Target: a mean nearest-neighbour distance of 2.613 Å ± 0.001 Å for MgCd3Se4 (Amm2). Setting varied: strain along [100] under uniaxial stress. Method: MACE-MPA-0+D3(BJ), run in MACE. Runs are possible only at the following settings: -3, -1.5, 0, +1.5 and +3 %.

At 0 % the first run gives 2.608 Å.

+3 % is chosen next, because the value is too low and stretching a crystal usually moves its atoms apart. It gives 2.613 Å. The target 2.613 Å is met within the tolerance, and the search ends.